At which strain along [110] under uniaxial stress does the uniaxial stress of BaTe (rock salt) reach 0.55 GPa, within 0.06 GPa? We answer this with rSCAN calculations in GPAW 26.7.0. Calculations exist for -1.5, -0.75, +0.75 and +1.5 % and for no other settings.

Starting at -0.75 % yields -0.28 GPa.

The current value is too low, and more stretching needs more tensile stress. We therefore try +0.75 % and get 0.28 GPa.

A straight line through the last two points gives about +1.47 %. The nearest available setting is +1.5 %. It yields 0.55 GPa.

That matches 0.55 GPa within the tolerance, and the search is done.